At what share of Na replaced by W does the density of Na (Pm-3n) reach 2.740 g/cm³, within 0.600 g/cm³? Calculations with PBE in VASP 6.6.1 answer this. Calculations can be done for 0, 12.5, 87.5 and 100 % and for no other setting.

At 87.5 %, the result is 16.433 g/cm³. This is too high. With a single run the direction is unknown, so we test 12.5 % and get 2.457 g/cm³. Close enough to the target of 2.740 g/cm³. The search ends after two runs. By interpolation, the exact target of 2.740 g/cm³ lies at about 14.0 %.